Target: a strain normal to the plane of 0.43 % for ScN (P6_3/mmc), tolerance 0.08 %. Variable: biaxial strain in the (0001) plane. Calculations: PBE in VASP. Runs are available only at the following settings: -1.5, -0.75, +0.75 and +1.5 %.

The first run, at +1.5 %, gives -0.75 %. The current value is too low. Since a crystal that is stretched in a plane usually gets thinner across it, the next run uses +0.75 %. It gives -0.38 %.

A straight line through the last two runs reaches the target at about -0.89 %. The nearest available setting is -0.75 %, which gives 0.39 %. This is within tolerance of the target, and the search ends.